## Volume per atom across crystals that contain hafnium: locating a wanted value

Our target is a volume per atom of 14.1 Å³, with a tolerance of 0.4 Å³, somewhere among 10 crystals that contain hafnium. We calculate the candidates one by one with r2SCAN in VASP 6.6.1. Each candidate's mean atomic mass is known in advance. The values are:

| candidate | structure | mean atomic mass (u) |
|---|---|---|
| Hf3CN2 | P2/m | 95.92 |
| ZrHfGe2O6 | P4mm | 51.10 |
| SrHf2PbO6 | Fm-3m | 74.78 |
| HfTiO4 | Pmmn | 48.39 |
| Hf2GeSnO8 | Imm2 | 56.36 |
| HfTaSiO6 | Imm2 | 53.72 |
| HfW2N3 | I4/mmm | 98.03 |
| Hf3Cu | Cu3Au type | 149.75 |
| HfTiTe2Se2 | P2/m | 106.58 |
| HfTi2SiO8 | Pm | 35.86 |

In earlier results for crystals that contain hafnium, the volume per atom has mostly been larger where the mean atomic mass is higher, so the mean atomic mass serves as a guide for picking candidates. We start with HfTiO4, which gives 10.4 Å³. The target lies above this result, so the search continues with Hf2GeSnO8, which has a higher mean atomic mass of 56.36 u. It yields 11.6 Å³. From a straight line through the last two points, the target should lie near a mean atomic mass of 72.96 u. Among the remaining candidates, SrHf2PbO6 (74.78 u) is closest, and it yields 13.9 Å³. Its result is within the tolerance, so the search stops here with this crystal as the answer.